To find out at which pressure the volume per atom of HfTiPb2O6 (P4/mmm) equals 13.145 Å³ to within 0.030 Å³, a series of WC calculations was run in SIESTA. Only the settings 0, 2, 4 and 8 GPa were available for the runs.

I started with a run at 2 GPa, which gives 12.987 Å³. Physics gives a clear hint here: pressure lowers the volume per atom. With the value too low, the next setting to try was 0 GPa, and it produced 13.124 Å³. That is within the tolerance, so this run concluded the search.